## CuAsS (Pnma): reaching a target volume per atom by varying the biaxial strain in the (001) plane

At which biaxial strain in the (001) plane does the volume per atom of CuAsS (Pnma) reach 18.686 Å³, within 0.020 Å³? We answer this with calculations using LDA in GPAW 26.7.0. Only a fixed set of settings is available. These are -1, 0, +1 and +2 %.

The first run is at 0 %. It gives 18.412 Å³.
Our value is too low. It is known that stretching a crystal usually gives it more volume. This points to +2 % as the next setting. With +2 %, the value is 18.686 Å³.
The result agrees with 18.686 Å³ within the tolerance. The search ends after two runs.